## Finding the strain along [0001] under uniaxial stress that gives TaMoTe2S2 (P-6m2) a chosen density

The goal is to find the strain along [0001] under uniaxial stress that gives TaMoTe2S2 (P-6m2) a density of 7.704 g/cm³, within 0.010 g/cm³. Calculations with vdW-DF-cx in SIESTA are used for this. Results can be computed for -1.6, -0.8, 0, +0.8 and +1.6 %, but not for any other setting.

A first run is made at 0 %. It gives 7.659 g/cm³. So far the result is too low. Since stretching a crystal usually lowers its density, the next setting should be -1.6 %. The run with -1.6 % gives 7.757 g/cm³.

Following a straight line through the last two points, the target lies near -0.73 %. The next run is therefore at -0.8 %. It gives 7.709 g/cm³. The result matches 7.704 g/cm³ within the tolerance. So the search stops after three runs.

The table below lists all runs described above, in the order they were made.

```
strain (%)  density (g/cm³)
0                     7.659
-1.6                  7.757
-0.8                  7.709
```